At what strain along [0001] under uniaxial stress does the mean nearest-neighbour distance of Al2GaP3 (P3m1) come to 2.3583 Å, within 0.0004 Å? Calculations with LDA in GPAW will settle this. We should keep in mind that runs can only be made at the following settings: 0, +1, +2 and +3 %.

The first calculation is done at 0 %. It gives 2.3520 Å.

The value so far is too low. Since stretching a crystal usually moves its atoms apart, the next setting should lie on the side this indicates, and so we take +2 %, which gives 2.3581 Å. This result is within the tolerance, so the search is finished.